The search described below seeks the share of Ti replaced by Zr at which HfTi3Si3Ge (Pm) has a maximum zone-centre vibration frequency of 404.2 cm⁻¹, within 3.0 cm⁻¹, with every run done with PET-OMAD-S in UPET 0.3.1. Runs are available at 0, 33.3, 66.7 and 100 % and at no other settings, which means the setting in question can only be one of these.

The first run, at 33.3 %, gives 420.1 cm⁻¹.
This is too high, and since one run alone does not show which way to go, a second run is made at 66.7 %, giving 406.2 cm⁻¹.
Since the value is within the tolerance, the search ends at this run, having used two runs in total.